We have 12 single layers and want one whose electron affinity is 1.72 eV, plus or minus 0.06 eV. One candidate at a time, we calculate it with LDA in GPAW. One thing to keep in mind: the structures were relaxed beforehand with a different method, PBEsol. From earlier calculations, we already know the band gap of each candidate:

```
candidate  band gap (eV)
SrBiS2F             0.71
BiSb3S6             0.62
Al4P3N              1.14
BiSb3Te6            0.69
Ba3SO6              2.96
BiSb3Se6            0.49
MoSeS               1.59
In2TeS              1.53
AlBP2               1.71
MgCdI3Cl            2.24
Al2PN               1.00
Sb2Se3              0.69
```

Among single layers, a larger band gap has mostly gone with a smaller electron affinity in earlier results, so we can use the band gap as a guide. So we try In2TeS first, and the electron affinity is 3.72 eV. The result is above the target, so we pick a crystal with a larger band gap, namely Ba3SO6 at 2.96 eV, and get 1.74 eV. This is close enough to the target of 1.72 eV, so the search can stop with this crystal.